Calculations with WC in FLEUR determine which biaxial strain in the (001) plane brings the minimum direct gap of NaBiBr2F2 (P4mm) to 1.630 eV, within 0.020 eV. The structures used here come from a prior relaxation with PBE. The available settings are restricted to -1, 0, +1 and +2 %.

At 0 %, the first calculation yields 1.458 eV.

Since the value is too low and its dependence on the setting is not yet known, a second run is made at +2 %. It gives 1.636 eV. With this result inside the tolerance of the target, the search is complete.